The question addressed here is which share of As replaced by P gives In2BAs3 (Imm2) a lattice parameter a of 6.74 Å, to within 0.01 Å. Runs are carried out with PBEsol in the unnamed plane-wave code. Only the settings 0, 16.7, 50, 83.3 and 100 % are available for these runs.

The search begins at 83.3 %, where the value is 6.76 Å. The value is too high. With only one point there is no indication of direction, so a second run follows at 16.7 %, giving 6.94 Å. That moved away from the target, so the search turns round to 100 %, giving 6.71 Å. None of the available settings gives a result within tolerance. The nearest is 83.3 %, at 6.76 Å. The target, 6.74 Å, lies between the results for the neighbouring settings 83.3 % and 100 %, and a straight line between these reaches it at about 90 %.

A summary of the runs, in the order in which they were undertaken, is given in the following table.

```
share replaced (%),a (Å)
83.3,6.76
16.7,6.94
100,6.71
```